This page records a search for the thickness of a film with (11-20) faces at which the ionisation energy of AlGa2InSb4 (R3m) comes to 4.93 eV, with a tolerance of 0.01 eV. All runs use r2SCAN+rVV10 in the unnamed code. Structures were not relaxed in these runs but taken from a prior relaxation with r2SCAN. Any answer must be taken from the settings that can actually be run, which are 4.4, 6.6, 8.8 and 11 Å.

At 4.4 Å, the first value obtained is 5.14 eV.

With the first run at the end of the available range and its result too high, the search can only move one way. Next is 6.6 Å, which gives 4.93 eV.

That is close enough to the target of 4.93 eV, and the search stops after two runs.